The aim of this series is to determine at which pressure the lattice parameter a of SiGe2C (Pmm2) reaches 3.340 Å, within 0.006 Å. Calculations with PET-MAD-S 1.6 in UPET are used to answer this. The runs are restricted to 0, 3, 6, 9 and 12 GPa, and no other settings are available.

The initial run was made at 0 GPa and produced 3.426 Å. Because pressure usually shortens the lattice parameters, a value that is too high indicates which side of the range to pursue. The run at 6 GPa was chosen on that basis and yields 3.366 Å. On a straight-line estimate through the last two results, the target lies at about 8.6 GPa. The next run was therefore made at 9 GPa, the nearest possible setting, and gave 3.340 Å. This value agrees with the target of 3.340 Å within the tolerance, and the search ends here.